At which pressure does the lattice parameter b of TaAlCo (Cmmm) reach 11.98 Å, within 0.01 Å? We answer this with calculations using PBE in SIESTA. The available settings are 0, 1.5, 3 and 4.5 GPa, and runs can only be done at these values.

The calculation at 0 GPa comes first and gives 12.02 Å. The value so far is too high. Since pressure usually shortens the lattice parameters, the next run uses 3 GPa, and it gives 11.95 Å. If we draw a straight line through the last two results, it hits the target at about 1.7 GPa. We run the nearest available setting, 1.5 GPa, and get 11.98 Å. That is close enough to the target of 11.98 Å, so the search stops here after three runs.